In this part we want to find which of 10 crystals of three elements has a maximum zone-centre phonon frequency without LO shift of 206.7 cm⁻¹, within 9.0 cm⁻¹. The maximum zone-centre phonon frequency without LO shift is calculated for one candidate at a time with PET-MAD-S 1.6 in UPET.

From earlier calculations we already know the mean nearest-neighbour distance for every candidate. These values are shown here:

| candidate | structure | mean nearest-neighbour distance (Å) |
|---|---|---|
| Li2AlRh | F-43m | 2.580 |
| CaZn2P2 | P-3m1 | 2.527 |
| TaNb6P7 | R-3m | 2.489 |
| CaSbI | Fmmm | 3.055 |
| LiSbSe2 | Cm | 2.627 |
| ScIn5N6 | P3m1 | 2.145 |
| TaWSi4 | Cmmm | 2.630 |
| Sc3AgN | Pm-3m | 2.377 |
| Ti2AlPt | P3m1 | 2.693 |
| BaHgF4 | R-3m | 2.444 |

Among crystals of three elements, earlier results show that a lower maximum zone-centre phonon frequency without LO shift is mostly found where the mean nearest-neighbour distance is larger. This guided our choice.

The first candidate is Li2AlRh, and its maximum zone-centre phonon frequency without LO shift comes out as 453.8 cm⁻¹.

This is too high, so next we tried a crystal with a larger mean nearest-neighbour distance: CaSbI, whose mean nearest-neighbour distance is 3.055 Å. It gives 202.9 cm⁻¹.

This crystal fits the target of 206.7 cm⁻¹, and the search ends after two runs.